The lattice parameter a of LaPd3B (Pm-3m) was calculated with VASP at the LAK level for several values of the pressure, until a value of 4.39 Å was reached within 0.01 Å. Only the settings 0, 4, 8 and 16 GPa could be sampled in the calculations.

The first calculation, performed at 0 GPa, yielded 4.48 Å. The value obtained so far was too high. Since pressure usually shortens the lattice parameters, the search moved to 4 GPa, which gave 4.43 Å. From a straight line through the two most recent points, the target is expected at about 7.2 GPa. The run at 8 GPa, the nearest available setting, yielded 4.39 Å. With this value, the target is reproduced within the tolerance, and the search was terminated.